We want to find the biaxial strain in its plane at which the maximum zone-centre phonon frequency without LO shift of MgSnSeS (single layer) comes to 415 cm⁻¹, to within 2 cm⁻¹, using PBEsol calculations in VASP 6.6.1. We can run the calculation at 0, +0.75, +1.5 and +2.25 %, but not at settings between these values.

A first run at 0 % yields 445 cm⁻¹. The first run already used the setting at the end of the range, and its value came out too high. Only settings on one side remain, so the next run used +0.75 %, which gave 430 cm⁻¹.

The last two runs define a straight line that crosses the target at about +1.50 %. At +1.5 %, the closest setting we can use, the result is 415 cm⁻¹. This lies close enough to the target value of 415 cm⁻¹, so no further runs are needed.